The task is to find a crystal with an effective hole mass of 0.60 mₑ, within 0.05 mₑ, among 8 crystals that contain aluminium. Calculations run one by one with TPSS in VASP 6.6.1. Before these calculations, the geometries were relaxed with r2SCAN.

Table of band gaps, one per candidate, from earlier calculations:

```
candidate,band gap (eV)
Al5InSbAs5 (Pm),1.025
Y2ScAl8InN12 (Cm),2.767
HfAl2PbO6 (R32),2.455
Al5InAs6 (Pm),1.352
Al2AsP (F-43m),1.492
Al5Ga3Sb2As6 (Cm),0.822
Al5Ga3Sb7As (P1),0.435
Al5Ga3Sb8 (Cm),0.554
```

Among crystals that contain aluminium, a larger band gap mostly goes with a larger effective hole mass. This is known from earlier results. The search uses it to pick candidates.

The search starts with Y2ScAl8InN12, which gives 1.50 mₑ. The value is too high, so the search moves to a smaller band gap. Al5Ga3Sb2As6 has 0.822 eV, and its result is 0.16 mₑ. By a straight line through the last two points, the target lies at a band gap of about 1.461 eV. The next pick is Al2AsP (1.492 eV), which gives 0.30 mₑ. The value is too low, so the search moves to a larger band gap. HfAl2PbO6 has 2.455 eV, and its result is 1.27 mₑ. End of search. The band gap of the wanted crystal should be between 1.492 eV and 2.455 eV. That estimate rests on the results and on the search rule. No untried candidate falls in this range. The closest result came from Al2AsP: 0.30 mₑ. Total: four runs.